# Which biaxial strain in the (001) plane gives AlGa3P4 (Cm) the mean nearest-neighbour distance we want?

For AlGa3P4 (Cm), the aim is a mean nearest-neighbour distance of 2.383 Å, within 0.002 Å. The question is what biaxial strain in the (001) plane gets there, and PBE calculations in Quantum ESPRESSO 7.5 answer it. The calculations can only be run at a fixed set of settings: -1.5, 0, +1.5 and +3 %.

At +1.5 %, the starting point, the result is 2.391 Å. The result so far is too high, and physics points the way: stretching a crystal usually moves its atoms apart. Moving accordingly to 0 % gives 2.382 Å. Close enough: the search is complete. Interpolated between the calculated points, the setting for exactly 2.383 Å comes to about +0.17 %.